Which of 16 crystals of space group P3m1 has a lattice parameter a of 3.7830 Å, within 0.0400 Å? Candidates are run in turn with PBE+D3(BJ) in SIESTA.

The table below gives the mean atomic mass of every candidate, known in advance.

```
candidate   mean atomic mass (u)
CdHgTeSe                     130
MgZnO2                        30
Al4TeSe2S                     53
Zn2SeS                        60
Cd2SeS                        84
Ga2AsP                        61
ZnHgSeS                       94
AlGa3In2N6                    46
Zn3SeS2                       57
GaAlAs2                       62
Cd4SeS3                       78
Ga2InSbAs2                    88
SiPbC2                        65
Cd2HgSeS2                     95
CdI2                         122
Ga2SeS                        63
```

Guiding rule, from earlier results for crystals of space group P3m1: the mean atomic mass and the lattice parameter a mostly rise together, so a higher mean atomic mass points to a larger lattice parameter a.

The first candidate is Zn2SeS. Its lattice parameter a comes out as 3.9219 Å.

Too high. Moving to a lower mean atomic mass, Al4TeSe2S (53 u) is calculated and yields 3.7900 Å.

The value agrees with 3.7830 Å within tolerance, which identifies this crystal as the one being searched for.